**Finding the biaxial strain in the (001) plane that gives Al2InN3 (Cc) a chosen band gap**

Our goal: tune the biaxial strain in the (001) plane until the band gap of Al2InN3 (Cc) comes to 3.225 eV, to within 0.010 eV. Each run is a TASK calculation done in GPAW. The geometry of each crystal comes from an earlier relaxation with PBEsol. The settings we can run are -2.25, -1.5, -0.75 and 0 %, and those are the only ones available to us.

A first run at 0 % gives 3.135 eV. Since the first run sat at one end of the range and its value was already too low, there is only one direction left to go. So we move to -0.75 %, which gives 3.223 eV. That is within the tolerance, and the search stops after two runs.